The question is at which pressure the volume per atom of Pt (fcc) reaches 14.5 Å³, within 0.1 Å³. Calculations with PBEsol in VASP answer it. The available runs are limited to 0, 2.5, 5 and 10 GPa.

The first run, at 2.5 GPa, gives 14.9 Å³. The result so far is too high. Since pressure lowers the volume per atom, the next setting is 5 GPa. It gives 14.8 Å³. A straight line through the last two points crosses the target at about 12.5 GPa. The run at 10 GPa, the nearest setting, gives 14.5 Å³. This result, 14.5 Å³ at 10 GPa, meets the target of 14.5 Å³. The search needed three runs.